The aim is to find the biaxial strain in the (001) plane at which the minimum direct gap of AlInAg2Te4 (I-4) reaches 1.02 eV, within 0.01 eV. This is determined by calculations with r2SCAN in VASP 6.6.1. Runs are restricted to the settings -1.6, -0.8, 0, +0.8 and +1.6 %.

The search begins at +0.8 %, where the result is 1.04 eV. Since the value is too high and its dependence on the setting is not yet known, a further run is made at 0 %. It gives 1.06 eV.

Drawing a straight line through the two latest results gives about +1.60 % for the target. The run is made at +1.6 %, the nearest available setting, and yields 1.02 eV. This satisfies the tolerance. In total the search comprised three runs.